Calculations with PBE+D3(BJ) in VASP, carried out for one candidate at a time, are used to find which of 10 crystals of space group P-6m2 that contain tin has a lattice parameter a of 4.43 Å within 0.05 Å. The table below lists the candidates together with their known mean atomic mass.

| candidate | mean atomic mass (u) |
|---|---|
| InAu2HgSn | 165.6 |
| VSnS4 | 49.6 |
| TaSnSe2S2 | 87.0 |
| MoSnSe4 | 88.4 |
| TaSnSe4 | 102.6 |
| MgSnTe2 | 99.6 |
| ReMo2SnS8 | 62.8 |
| CdSnTe2 | 121.6 |
| W2MoSnS8 | 69.9 |
| WMo2SnSe8 | 93.9 |

Earlier calculations on crystals of space group P-6m2 that contain tin indicate that mean atomic mass and lattice parameter a mostly rise together: a higher mean atomic mass usually accompanies a larger lattice parameter a. The candidates are chosen accordingly. For the first candidate, TaSnSe2S2, the calculation gives 3.50 Å. The value lies below the target. The search therefore moves to InAu2HgSn, with a higher mean atomic mass of 165.6 u, and obtains 4.41 Å. With its result inside the tolerance, this crystal is the one sought, and no further candidates are examined.